**Matching a target effective electron mass within crystals that contain selenium**

From 12 crystals that contain selenium, find one with an effective electron mass of 0.329 mₑ, to within 0.020 mₑ. Candidates are calculated singly with rev-vdW-DF2 in Quantum ESPRESSO. Known minimum direct gaps of the candidates, from earlier calculations, are listed below.

| candidate | structure | minimum direct gap (eV) |
|---|---|---|
| Ge4TeSeS2 | Cm | 0.905 |
| W2Te3Se | C2/m | 0.946 |
| Ga4TeSe2S | Cm | 0.840 |
| GeBi2Se4 | R3m | 0.352 |
| ZrSeS | C2/m | 0.603 |
| WMo3Te4Se4 | Pm | 0.892 |
| Ga4TeSe3 | P6_3mc | 0.335 |
| W3MoTe2Se6 | Pmm2 | 0.829 |
| PtSn2SeS5 | P3m1 | 1.177 |
| Sn3SeO6 | P-1 | 1.819 |
| Ge5Sn3Se5S3 | Pm | 0.752 |
| MoSe2 | P6_3/mmc | 1.419 |

To choose the next candidate, use the trend seen earlier for crystals that contain selenium: those with a larger minimum direct gap mostly have a larger effective electron mass.

Candidate one, W2Te3Se, has an effective electron mass of 0.451 mₑ.

The result lies above the target, so ZrSeS, whose minimum direct gap is smaller at 0.603 eV, is tried. It gives 0.547 mₑ.

With ZrSeS, the result moved away from the target, which the rule of thumb did not predict. Minimum direct gap is not everything, and the search continues. To bring the value down, Ga4TeSe3 is taken next, since its minimum direct gap is smaller (0.335 eV). The result is 0.073 mₑ.

Drawing a straight line through the last two results gives a minimum direct gap of about 0.480 eV for the target. Next, then, is GeBi2Se4 (0.352 eV), with 0.312 mₑ.

This is the crystal that was looked for, so the search ends here.